I want to find, among 14 films with (110) faces, one with an ionisation energy of 6.29 eV, within 0.09 eV. I compute the candidates one after another with PBE0@PBE in GPAW 26.7.0. The crystal structures were relaxed beforehand with PBE.

The table below lists the band gap of each candidate, taken from earlier calculations.

```
candidate      crystal structure             film  band gap (eV)
GaN(110)             zinc blende            8.0 Å          3.262
LaNO4(110)              I4_1/amd            5.0 Å          5.649
Al2O3(110)                  C2/m           11.4 Å          5.781
CsKSnCl6(110)              F-43m            7.4 Å          4.879
InAlN2(110)                I-42d            6.7 Å          2.622
Y2Si2O7(110)                C2/m           10.8 Å          6.626
SnS(110)                    Pnma            7.6 Å          2.265
AlP(110)             zinc blende           11.7 Å          2.628
GaP(110)             zinc blende           15.6 Å          2.485
HfSiO4(110)                F-43m            8.7 Å          3.233
SiSe2(110)                 I-42d           12.1 Å          3.700
SnS2(110)                  I-42d            8.7 Å          3.354
SiGe(110)            zinc blende  9.9 Å, H-capped          2.436
Mg2SO(110)                P4/mmm            9.7 Å          5.172
```

I guide the choice by a trend seen in earlier results for films with (110) faces: those with a larger band gap mostly have a higher ionisation energy.

I start with LaNO4(110). Its ionisation energy comes out as 7.86 eV.

The last value is too high. I continue with SnS2(110), whose band gap of 3.354 eV is smaller, and get 7.75 eV.

The value is above the target. I move to SnS(110), whose band gap is smaller (2.265 eV), and obtain 5.91 eV.

Linear estimate from the last two results: the target at a band gap near 2.490 eV. The closest remaining candidate is GaP(110), with 2.485 eV, and it yields 6.08 eV.

With the result below the target, I go to a larger band gap and calculate AlP(110) (2.628 eV). It gives 6.55 eV.

With the result above the target, I go to a smaller band gap and calculate InAlN2(110) (2.622 eV). It gives 6.42 eV.

After six runs I end the search here. By the results so far and the rule I followed, the band gap of the wanted crystal should lie between 2.485 eV and 2.622 eV. None of the remaining candidates has a value in that range. The nearest I came was 6.42 eV, for InAlN2(110).